# Screening crystals of four elements by formation energy

Using VASP with PBEsol, the formation energy is calculated for one candidate at a time, to find which of 14 crystals of four elements has a value of -2.1755 eV/atom, within 0.1000 eV/atom.

From previous calculations, the mean nearest-neighbour distance is known for all of the candidates. These values are collected in the table.

```
candidate    structure  mean nearest-neighbour distance (Å)
MgGaTe2I          P2/m                                 2.79
Li2Zn2PN           R3m                                 2.17
AlGa7Sb4As4         Pm                                 2.52
ZrHfTa2O8           Pm                                 2.06
TaVP2O10          Amm2                                 1.65
Al2Ga2SbAs3         C2                                 2.48
Y2AlInN4           R3m                                 2.28
SrTi2SnO6        Fm-3m                                 2.11
Zr2TaNbSi4        Pmmm                                 2.65
DyTl2CuCl6       Fm-3m                                 2.68
In2Au2S3O3          C2                                 2.08
La3Sc3Tl2C2      P-4m2                                 2.55
Ti2VC2N          P-3m1                                 2.09
MnPdBiSb          P3m1                                 2.73
```

Among crystals of four elements, a larger mean nearest-neighbour distance has mostly been found together with a higher formation energy in earlier results, so this helped decide which candidate to try next.

1. The first candidate is AlGa7Sb4As4, and its formation energy comes out as -0.1959 eV/atom.
2. The value is too high. The next choice is therefore TaVP2O10, which has a smaller mean nearest-neighbour distance of 1.65 Å, and its result is -2.1505 eV/atom.

TaVP2O10 reaches the target, with a value of -2.1505 eV/atom. In total, two runs were needed.